## Finding the share of Pd replaced by Pt that gives LaPd5 (P6/mmm) a target density

I wanted to find the share of Pd replaced by Pt at which the density of LaPd5 (P6/mmm) reaches 14.265 g/cm³, within 0.300 g/cm³, using PBEsol calculations in the unnamed code. My runs are restricted to a fixed set of settings, namely 0, 40, 60, 80 and 100 %.

I started at 40 % and obtained 12.973 g/cm³. With the value too low and only one run done, I chose 0 % as a probe. It gave 10.356 g/cm³. A straight line through the last two runs reaches the target at about 60 %. The nearest available setting is 60 %, which gave 14.281 g/cm³. With 14.281 g/cm³ at 60 %, the target of 14.265 g/cm³ is met after three runs.

For reference, I collect every run from this section below, in the order they were carried out.

```
share replaced (%)  density (g/cm³)
40                           12.973
0                            10.356
60                           14.281
```